I had 11 crystals that contain hafnium and wanted one with a maximum instantaneous d-shell moment of 1.64 μB, give or take 0.02 μB. Using PBEsol+DMFT in w2dynamics 1.1.5 on the bands of Quantum ESPRESSO 7.5, I calculated the maximum instantaneous d-shell moment for one candidate after another. I used crystal structures that had already been relaxed with r2SCAN. DMFT describes the paramagnet at 600 K.

For each candidate, the maximum lasting d-shell moment is known from earlier calculations. Here are the values.

```
candidate         max. lasting moment of a d shell (μB)
HfNbO4 (P-42_1m)                                   0.69
K2HfRuO6 (Fm-3m)                                   1.14
HfTiSi (P-62m)                                     0.08
HfTiGe (P4/nmm)                                    0.23
ZrHf2VN4 (P3m1)                                    0.55
Hf3NbN4 (Pmmm)                                     0.10
HfTiCl6 (Fm-3m)                                    1.92
HfNiSi2 (Pmn2_1)                                   0.02
Hf3TiN4 (Pmmm)                                     0.17
Hf3VN4 (Pm-3m)                                     2.44
HfV3Co4 (Im-3m)                                    0.77
```

In earlier results for crystals that contain hafnium, a larger maximum lasting d-shell moment is mostly paired with a larger maximum instantaneous d-shell moment. I used that pattern to decide which candidate to try.

1. The search opens with HfTiCl6, whose maximum instantaneous d-shell moment turns out to be 2.08 μB.
2. That is too high, so next comes a crystal with a smaller maximum lasting d-shell moment: HfV3Co4, with 0.77 μB. It gives 2.06 μB.
3. The result is above the target, so I picked HfNiSi2, whose maximum lasting d-shell moment is smaller at 0.02 μB. It gives 0.97 μB.
4. A straight line through the last two results puts the target at a maximum lasting d-shell moment of about 0.48 μB. Of the remaining candidates, ZrHf2VN4 comes nearest (0.55 μB), and it gives 1.80 μB.
5. Drawing a straight line through the last two results, I expect the target near a maximum lasting d-shell moment of 0.45 μB. The closest candidate left is HfTiGe, at 0.23 μB, which gives 1.64 μB.

With this, the search is over: this crystal is the one I was after.